Our goal here is a mean nearest-neighbour distance of 2.529 Å for CoCuSn2 (P-3m1), within 0.002 Å. We vary the biaxial strain in the (11-20) plane and calculate each setting with optB86b-vdW in VASP. Here the calculations cover -2.4, -1.6, -0.8 and 0 % and no other settings.

Running first at 0 %, we get 2.569 Å. Right now we are too high. Here the physics helps: stretching a crystal usually moves its atoms apart. That points us to -1.6 %, which gives 2.542 Å. The linear estimate from the last two runs puts the target at about -2.37 %. So we go to -2.4 %, the nearest setting we have, which gives 2.528 Å. That is within the tolerance, so we stop here after three runs.